The search covers 12 crystals of space group P1, with the aim of finding an effective hole mass of 0.25 mₑ (tolerance 0.04 mₑ). Candidates were calculated one after another with PBEsol in VASP. The band gap of each candidate, taken from earlier calculations, is listed below.

```
candidate      band gap (eV)
In2CdSeS3               1.24
Ga4InAs2P3              0.97
Ag4SiGeS6               0.70
Ga6Sb2AsP3              0.50
Ga4Te3Se2S              0.97
Li2SnS2O                1.56
In2Se2S                 1.09
GePbBi2Te5              0.31
Al6GaInAs8              1.20
In2CdSe3S               0.97
Zn4Cd6TeSe3S6           0.91
LuYSiGeO7               4.30
```

Within crystals of space group P1, earlier results link a larger band gap to a larger effective hole mass in most cases. The candidates were chosen on this basis.

1. The first candidate is In2CdSeS3, with an effective hole mass of 0.35 mₑ.
2. The value lies above the target. In2Se2S, whose band gap is smaller at 1.09 eV, was calculated next and gives 0.36 mₑ.
3. Contrary to the expected trend, the result for In2Se2S is further from the target. The band gap is therefore not all that counts. Further candidates were calculated. Since the value exceeds the target, Zn4Cd6TeSe3S6 was taken next because of its smaller band gap of 0.91 eV. The result is 0.23 mₑ.

This crystal meets the criterion, and the search stops here.